## Density of LuZrHf2 (P-6m2) as a function of share of Lu replaced by Y

Target: a density of 9.0 g/cm³ for LuZrHf2 (P-6m2), within 0.1 g/cm³. Setting varied: share of Lu replaced by Y. Method: MACE-MPA-0 in MACE 0.3.16. The data set covers 0, 25, 50, 75 and 100 % and no other settings.

The search begins at 75 %, with a result of 9.5 g/cm³. This is too high. One run does not show which way to go, so a second run is made at 100 %. It gives 9.0 g/cm³. This matches the target of 9.0 g/cm³ within the tolerance. The search stops after two runs.